### Search over biaxial strain in its plane for a chosen density of states near the Fermi level in ZrVSe4 (single layer)

The density of states near the Fermi level of ZrVSe4 (single layer) is to be brought to 0.598 states/eV per atom (tolerance 0.008 states/eV per atom) by varying the biaxial strain in its plane. Each run uses PBE in GPAW. The calculations can be done at 0, +1.2, +2.4 and +3.6 % and at no other settings.

First run at +1.2 %: 0.535 states/eV per atom. Below target. To find the direction, a second run at 0 %: 0.503 states/eV per atom. From a linear estimate through the last two points, the target lies at about +3.6 %. The nearest setting available is +3.6 %, which gives 0.612 states/eV per atom. Target bracketed by +1.2 % and +3.6 %. Run at +2.4 % gives 0.573 states/eV per atom. Between +2.4 % and +3.6 % there is no further setting, and the target 0.598 states/eV per atom lies between their results without either being within tolerance. Nearest result: 0.612 states/eV per atom, from +3.6 %. Estimated crossing by straight line: about +3.2 %.